# Finding the strain along [1-100] under uniaxial stress that gives Mn2SeS (P-6m2) a chosen uniaxial stress

Our aim is a uniaxial stress of 0.80 GPa for Mn2SeS (P-6m2), within 0.10 GPa, by choosing the strain along [1-100] under uniaxial stress. We find the right setting through PBEsol calculations done with VASP 6.6.1. Calculations can be run only at the settings -2, -1, +1 and +2 %.

We start with -2 % and obtain -1.49 GPa. The result is too low. Physics helps with the next choice here: more stretching needs more tensile stress. Following this, we move to +1 %, which gives 0.74 GPa. This is within the tolerance, so the search ends here.